## Which biaxial strain in the (001) plane gives Tl2SnCl6 (Fm-3m) the volume per atom we want

The question is at which biaxial strain in the (001) plane the volume per atom of Tl2SnCl6 (Fm-3m) reaches 26.837 Å³, within 0.040 Å³. I answered it with PBEsol calculations in VASP. Any run would have to use one of -1.5, -0.75, 0, +0.75 and +1.5 %.

The first run, at 0 %, gives 26.672 Å³.

The current value is too low. The relevant fact here is that stretching a crystal usually gives it more volume. Following it, the next setting is +1.5 %. That run gives 27.039 Å³.

A linear estimate through the last two runs points to about +0.67 %. +0.75 % is the nearest setting available, and it gives 26.860 Å³.

That result meets the target within the tolerance. No further runs are needed.

The table below lists every run in the order it was done.

\begin{tabular}{lr}
\hline
strain (\%) & volume per atom (Å³) \\
\hline
0 & 26.672 \\
1.5 & 27.039 \\
0.75 & 26.860 \\
\hline
\end{tabular}